# Finding the pressure that gives ZnS (wurtzite) the wanted band gap

Using PBEsol in Quantum ESPRESSO 7.5, we look for the pressure at which ZnS (wurtzite) reaches a band gap of 2.28 eV, allowing 0.02 eV either way. Only a fixed set of settings is available for runs, namely 0, 2.5, 5 and 7.5 GPa.

The first result, at 0 GPa, is 2.16 eV. The first run already used the setting at one end of the range, and the result came out too low. That leaves only the settings on one side, so the next run uses 2.5 GPa, which gives 2.29 eV. That lands within the tolerance, so we are done after two runs.